At which biaxial strain in the (001) plane does Si2Ge3SnN8 (Pm) have a density of 4.760 g/cm³? A deviation of up to 0.006 g/cm³ is accepted. The search uses PET-OMat-S calculations run in UPET 0.3.1. Runs are possible only at the following settings: -0.5, 0, +0.5 and +1 %.

The search starts at 0 %. The result is 4.771 g/cm³. Status: the value is too high. Known relation: stretching a crystal usually lowers its density. Next setting: +1 %. Result: 4.708 g/cm³. The results at 0 % and +1 % enclose the target. So +0.5 %, which lies between them, is tried next. It gives 4.741 g/cm³. Between 0 % and +0.5 % there is no further setting. Their results enclose the target of 4.760 g/cm³. Each result is outside the tolerance. The nearest is 0 %. It gives 4.771 g/cm³. The target would be reached at about +0.18 % on a straight line.